**On the pressure required for a chosen minimum direct gap in Ba2TaBiO6 (R-3)**

Using VASP at the mTASK level, we search for the pressure at which Ba2TaBiO6 (R-3) attains a minimum direct gap of 3.307 eV, to within 0.030 eV. Structural relaxation was carried out beforehand at the r2SCAN level. The settings considered here are limited to 0, 5, 10, 15 and 20 GPa.

At 0 GPa, the first run returns 3.563 eV.

With the extreme setting yielding an excessive value in the first run, the remaining candidates all lie on a single side. The subsequent calculation at 10 GPa returns 3.313 eV. As this matches 3.307 eV within the tolerance, the procedure is complete after two runs.